I used PBEsol in VASP to find which of 14 crystals of space group I4/mmm reaches a formation energy of −2.2561 eV/atom. The tolerance was 0.1000 eV/atom, and each run covered one candidate.

I looked up the mean nearest-neighbour distance for each candidate in earlier calculations. The table below lists them.

```
candidate      mean nearest-neighbour distance (Å)
Hf4TiN5                                     2.1870
TiAl4                                       2.7926
TiTa2Mo2C5                                  2.1398
SnO2                                        1.9189
GeSn4S5                                     2.7318
Sr2MnS4                                     2.4840
Y2MgO4                                      2.0216
Cu3Si                                       2.5334
Rb3CrF6                                     2.1436
TaNbAl2Pb4O12                               2.0817
SrRu2As2                                    2.5942
Hf2TiO6                                     2.1341
AlFe2Mo                                     2.5110
ZnCdSn6Te8                                  3.0221
```

For crystals of space group I4/mmm, earlier results link the two properties. Those with a larger mean nearest-neighbour distance mostly have a higher formation energy. I picked candidates on that basis. GeSn4S5 came first. Its formation energy is −0.4049 eV/atom. The value is too high. Next came Hf4TiN5, with a smaller mean nearest-neighbour distance of 2.1870 Å. That gives −1.9601 eV/atom. A straight line through the last two points suggests a mean nearest-neighbour distance of about 2.0833 Å. So I took TaNbAl2Pb4O12, at 2.0817 Å, the closest remaining match. That gives −2.2768 eV/atom. This is the one. The search among the crystals stops here.